**Tuning the shortest interatomic distance of BeS (zinc blende) through the pressure**

The task was to set the pressure so that BeS (zinc blende) had a shortest interatomic distance of 2.022 Å, within 0.007 Å. Calculations with r2SCAN in the unnamed code answered it. The available settings were 0, 2.1, 15 and 30 GPa. No others could be used.

First we tried 2.1 GPa. That gave 2.094 Å.

The current value was too high. The next step followed from the fact that pressure usually brings the atoms closer together. We chose 30 GPa. It gave 1.966 Å.

The linear estimate from the last two runs was about 17.8 GPa. The nearest setting we could use was 15 GPa. There the value was 2.024 Å.

That met the tolerance. The search was over after three runs.